The aim is to find, among 13 crystals that contain germanium, one with a Young's modulus of 170 GPa, within 10 GPa. Candidates are calculated one by one with PBE in CP2K.

From earlier calculations, the volume per atom is known for every candidate:

```
candidate	volume per atom (Å³)
Ge3C (R3m)	18.0
Cs2Ge2I3Br3 (Pmmm)	40.0
TaGe (I4_1md)	18.2
WSiGe (P4/mmm)	14.6
Si2Ge5C (P-42m)	19.8
GeC7 (P-43m)	7.2
Ge3C (Pmn2_1)	17.7
Ge3C (P-4m2)	17.8
SiGe7Sn2 (R3m)	26.1
Si5Ge (P3m1)	20.9
Ni3Ge (Cu3Au type)	11.6
SiGe2 (Imm2)	22.7
SiGe (R-3m)	22.1
```

For crystals that contain germanium, earlier results link a larger volume per atom to a lower Young's modulus in most cases, which helps pick the next candidate.

GeC7 comes first. Its Young's modulus is 707 GPa.

The result exceeds the target, so a crystal with a larger volume per atom follows. SiGe7Sn2, with 26.1 Å³, gives 89 GPa.

Linear estimate: a volume per atom of about 23.6 Å³. Nearest remaining candidate: SiGe2, at 22.7 Å³. Result: 127 GPa.

By a straight line through the two latest results, the target lies near a volume per atom of 18.9 Å³. TaGe, at 18.2 Å³, is nearest and gives 115 GPa.

Contrary to the guide, TaGe moves the result away from the target. Other factors besides the volume per atom matter here. The search continues. Since the value is too low, WSiGe is tried next for its smaller volume per atom of 14.6 Å³. It gives 369 GPa.

A linear estimate from the last two results gives a volume per atom of about 17.4 Å³. The closest remaining candidate is Ge3C (Pmn2_1), with 17.7 Å³. It gives 164 GPa.

A match. Search finished after six runs.